Which shear strain between [100] and [001] gives TaWN2 (Imm2) the Fermi velocity we want?

Using PBE in Quantum ESPRESSO 7.5, I look for the shear strain between [100] and [001] at which the Fermi velocity of TaWN2 (Imm2) equals 5.229 ×10⁵ m/s, within 0.005 ×10⁵ m/s. I can only run the calculations at 0, +2.25, +4.5 and +6.75 %, so the answer must be picked from these settings.

My first run, at 0 %, gives 5.329 ×10⁵ m/s. Too high on the first run, at a setting that cannot be pushed further: so the remaining candidates all lie on one side. The next run uses +2.25 % and gives 5.327 ×10⁵ m/s. I moved in the right direction but fell short, so the next run is at +4.5 %, further on. It gives 5.292 ×10⁵ m/s. Drawing a straight line through the last two results, I expect the target near +8.5 %. I run the closest available setting, +6.75 %, and get 5.230 ×10⁵ m/s. That is within the tolerance, which ends the search.